**Adjusting thickness of a film with (11-20) faces to reach a set electron affinity for MgZnO2 (R3m)**

The thickness of a film with (11-20) faces is sought at which MgZnO2 (R3m) has an electron affinity of 3.57 eV (tolerance 0.01 eV). Runs are done with PBEsol in GPAW 26.7.0. No settings other than 4.9, 6.5, 8.1 and 9.7 Å can be run.

The first run, at 9.7 Å, gives 3.69 eV.

With 6.5 Å, the next run gives 3.57 eV. This follows from the first run, which used the outermost setting and returned a value that was too high, so only one side of the range was left to search.

That meets the target of 3.57 eV within the set tolerance, so no further runs are needed.